### Which of the films that contain antimony has the wanted minimum direct gap

Question: which of 16 films that contain antimony has a minimum direct gap of 0.70 eV, within 0.05 eV? We calculate the minimum direct gap one candidate at a time, using PBE in Quantum ESPRESSO 7.5. The mean nearest-neighbour distance of every candidate is already known from earlier calculations. Here they are.

| candidate | crystal structure | film | mean nearest-neighbour distance (Å) |
|---|---|---|---|
| In4SbAsP2(010) | Cm | 6.6 Å | 2.620 |
| AlSb(110) | zinc blende | 17.6 Å | 2.684 |
| In3Sb2P(11-20) | P3m1 | 4.5 Å | 2.678 |
| PbSbBrO2(100) | I4mm | 7.9 Å | 2.342 |
| In5Sb2As3(100) | Imm2 | 9.0 Å | 2.703 |
| Na3Li3Sb2(11-20) | P3m1 | 7.6 Å | 2.928 |
| Al2In2SbP3(11-20) | – | 8 Å, Sb at the surface | 2.433 |
| GaIn2SbP2(11-20) | P3m1 | 8.5 Å | 2.533 |
| PbSb2O6(11-20) | P-31m | 5.4 Å | 1.991 |
| MgSb2O6(100) | P4_2/mnm | 4.7 Å | 1.956 |
| CdSb(001) | Pbca | 4.4 Å | 2.775 |
| Na3Sb(0001) | P6_3/mmc | 9.5 Å | 3.108 |
| AlGa3Sb2As2(11-20) | P3m1 | 4.2 Å | 2.485 |
| In2SbAs(11-20) | P3m1 | 9.1 Å | 2.706 |
| AlInSbP(11-20) | P3m1 | 4.3 Å | 2.461 |
| Al5SbAs3P(010) | Imm2 | 8.2 Å | 2.454 |

Earlier results for films that contain antimony show a trend. Those with a larger mean nearest-neighbour distance mostly have a smaller minimum direct gap. We use this to guide the choice.

Candidate 1 is Al5SbAs3P(010). It gives 1.16 eV. Too high. We move to a larger mean nearest-neighbour distance and try In5Sb2As3(100) (2.703 Å). The result is 0.73 eV. This crystal meets the target of 0.70 eV within the tolerance. We stop here, after two runs.